Which of 11 crystals that contain tin has a formation energy of −0.443 eV/atom, within 0.050 eV/atom? We calculate the formation energy one candidate at a time with r2SCAN+D3(BJ) in VASP.

From earlier calculations, the candidates have the following volumes per atom:

| candidate | structure | volume per atom (Å³) |
|---|---|---|
| ZnSnO2 | P4/nmm | 14.5 |
| TiSn2Se2S4 | P3m1 | 22.8 |
| HfPtSnS6 | Cm | 21.3 |
| NbSnTe4 | C2/m | 30.0 |
| MgSnO2 | P4mm | 17.2 |
| ZrTaSnSe6 | P3m1 | 24.5 |
| Sn2SeS3 | P3m1 | 23.8 |
| TiSnSeS3 | P3m1 | 21.9 |
| MgSn3O4 | Pmm2 | 17.1 |
| GeSn2Se6 | C2/m | 25.3 |
| HfSnTe4 | P2/m | 32.3 |

Earlier results show that crystals that contain tin with a larger volume per atom mostly have a higher formation energy. The selection follows this trend.

The first candidate, NbSnTe4, gives −0.303 eV/atom. Since the value lies above the target, we turn to GeSn2Se6, whose volume per atom is smaller at 25.3 Å³. It gives −0.336 eV/atom. The result exceeds the target. Next is ZrTaSnSe6, with a smaller volume per atom of 24.5 Å³, which yields −0.939 eV/atom. No untried candidate has a volume per atom between 24.5 Å³ and 25.3 Å³, the interval implied by the results so far and by the rule guiding the search. The search therefore ends without a match. The closest result is −0.336 eV/atom, for GeSn2Se6.